Films with (100) faces: a search by electron affinity

The question is which of 12 films with (100) faces has an electron affinity of 2.84 eV, to within 0.10 eV. To answer it, we calculate the electron affinity candidate by candidate, using PBE in VASP 6.6.1. Each candidate's band gap is known from earlier calculations, as shown in this table:

| candidate | crystal structure | film | band gap (eV) |
|---|---|---|---|
| Al4GaP5(100) | I-4 | 8.7 Å | 0.7 |
| YClO(100) | P4/nmm | 3.9 Å | 4.9 |
| Cd5Te2S3(100) | I-4m2 | 4.4 Å | 1.4 |
| Al2Ga3P5(100) | I-4m2 | 7.8 Å | 1.3 |
| LaLuS3(100) | P2_1/m | 6.9 Å | 2.3 |
| Ag3BrCl2(100) | Immm | 8.0 Å | 1.2 |
| HfO2(100) | Pca2_1 | 10.6 Å | 4.1 |
| LuYV2O8(100) | I-4m2 | 3.6 Å | 3.2 |
| ZnSb(100) | Pbca | 9.4 Å | 0.8 |
| Si3Ge2Sn(100) | Imm2 | 4.1 Å, H-capped | 1.5 |
| CaMnO3(100) | Pnma | 10.7 Å | 0.4 |
| CsClO3(100) | Pmn2_1 | 16.4 Å | 5.2 |

Here is a helpful pattern from earlier results: among films with (100) faces, the electron affinity mostly falls as the band gap rises. So we let the band gap guide our choice.

First we calculate Al2Ga3P5(100) and get an electron affinity of 4.19 eV. Too high. So we look for a larger band gap and choose LuYV2O8(100), at 3.2 eV. Its result is 3.85 eV. Since the result is too high, the next candidate should have a larger band gap. We take YClO(100) (4.9 eV) and get 2.28 eV. With a straight line through the last two results, the target should be at a band gap of about 4.3 eV. Nearest to that among the rest is HfO2(100), at 4.1 eV, which gives 2.91 eV. That is the crystal we wanted. The search ends here.